Target: a Debye temperature of 150 K ± 10 K, among 12 crystals that contain bismuth. Each Debye temperature is calculated individually with PBE in VASP.

Previous calculations provide the mean nearest-neighbour distance of every candidate, as listed below.

<table>
<tr><th>candidate</th><th>structure</th><th>mean nearest-neighbour distance (Å)</th></tr>
<tr><td>TlBiTe2</td><td>R-3m</td><td>3.25</td></tr>
<tr><td>ScBi</td><td>rock salt</td><td>3.02</td></tr>
<tr><td>BiVO4</td><td>Cmmm</td><td>1.96</td></tr>
<tr><td>Na2BiSbO6</td><td>R3</td><td>2.11</td></tr>
<tr><td>LaBi</td><td>rock salt</td><td>3.33</td></tr>
<tr><td>AlBiO3</td><td>cubic perovskite</td><td>2.05</td></tr>
<tr><td>Sr4Bi2O</td><td>I4/mmm</td><td>2.90</td></tr>
<tr><td>CsLi6BiO6</td><td>R-3m</td><td>2.09</td></tr>
<tr><td>Na6BiSbO8</td><td>P2</td><td>2.17</td></tr>
<tr><td>LaGa2BiO6</td><td>P4/mmm</td><td>2.11</td></tr>
<tr><td>NiBi2</td><td>C2/m</td><td>2.71</td></tr>
<tr><td>Ga3BiP2</td><td>I-4m2</td><td>2.48</td></tr>
</table>

Among crystals that contain bismuth, a larger mean nearest-neighbour distance has mostly gone with a lower Debye temperature in earlier results. The search uses this to pick candidates.

The search begins with Ga3BiP2, whose Debye temperature is 274 K.

That is too high, so a crystal with a larger mean nearest-neighbour distance comes next: Sr4Bi2O, with a mean nearest-neighbour distance of 2.90 Å. It gives 216 K.

The result is above the target. We move to a larger mean nearest-neighbour distance and try TlBiTe2 (3.25 Å), which gives 150 K.

This is the crystal the search was looking for.